At which thickness of a film with (10-10) faces does the mean nearest-neighbour distance of MgO (wurtzite) come to 1.9636 Å, within a tolerance of 0.0020 Å? To answer this, a series of rigid-ion Morse calculations was run in LAMMPS 22 Jul 2025. Calculations are available only at 5.7, 8.6, 11.4 and 14.3 Å, so the answer can be given only in terms of these settings.

The first run, at 8.6 Å, gives 1.9472 Å.

The result falls short of the target, and because one run gives no indication of direction, a second run at 14.3 Å is needed. It returns 1.9625 Å. With this value inside the tolerance, the search is complete, having taken two runs in total.